# How to screen crystals of four elements for a target effective electron mass

Here we look for a crystal with an effective electron mass of 0.195 mₑ, within 0.010 mₑ, among 11 crystals of four elements. One candidate at a time is calculated with LDA using Quantum ESPRESSO. As a preparation step, all crystal structures were relaxed with PBEsol.

Earlier calculations give the band gap of each candidate, listed in the table below.

| candidate | structure | band gap (eV) |
|---|---|---|
| ZnInPS | R3m | 0.6 |
| CsRbICl | P4mm | 3.8 |
| YScGaN3 | Imm2 | 0.8 |
| YScIn2N4 | R-3m | 1.0 |
| Rb2SeI3Cl3 | R3m | 1.2 |
| ZnAlPS | R3m | 1.9 |
| NaLiSi4N6 | Cm | 4.5 |
| CsKCd2Cl6 | Fm-3m | 1.5 |
| Si2GeSnO8 | P-1 | 2.5 |
| Zn6BeHgS8 | P3m1 | 1.1 |
| AlGa2InAs4 | Pm | 0.3 |

Among crystals of four elements, those with a larger band gap have mostly shown a larger effective electron mass in earlier results. That rule guides the choice here.

To start, we calculate CsRbICl and obtain 0.366 mₑ. That is too high, so next is a crystal with a smaller band gap: ZnAlPS, at 1.9 eV. It gives 0.194 mₑ. Here we have found the crystal we wanted, after two runs.